The search looks for the thickness of a film with (110) faces that brings the mean nearest-neighbour distance of AlN (zinc blende) to 1.8522 Å within 0.0010 Å, using PBEsol calculations in GPAW. The available settings are 4.6, 6.2, 7.7 and 9.3 Å. Runs at other settings are not possible.

At 7.7 Å, the first calculation gives 1.8481 Å.

The value is too low. With only one run the direction is unknown, so the next run probes 6.2 Å and gives 1.8302 Å.

Since the last step led away from the target, the search turns to 9.3 Å, which gives 1.8523 Å.

This is within the tolerance, so the search ends.

The complete list of runs, in chronological order, is as follows.

| thickness (Å) | mean nearest-neighbour distance (Å) |
|---|---|
| 7.7 | 1.8481 |
| 6.2 | 1.8302 |
| 9.3 | 1.8523 |